Solving for biaxial strain in the (001) plane: the minimum direct gap of GaP (zinc blende)

For GaP (zinc blende), we search for the biaxial strain in the (001) plane at which the minimum direct gap equals 2.84 eV within 0.01 eV. All runs use HSE06@PBE in GPAW. All structures were relaxed with PBEsol before these calculations. The set of possible settings consists of -0.8, 0, +0.8 and +1.6 % and nothing in between.

We begin with 0 %. The result is 2.80 eV.

The result lies below the target. To find the direction, we run at +0.8 %, which yields 2.66 eV.

Since the step went the wrong way, we go to -0.8 % on the other side and get 2.86 eV.

No available setting meets the tolerance. The neighbours -0.8 % and 0 % bracket the target 2.84 eV, and -0.8 % comes closest with 2.86 eV. Linear interpolation between them puts the target at about -0.53 %.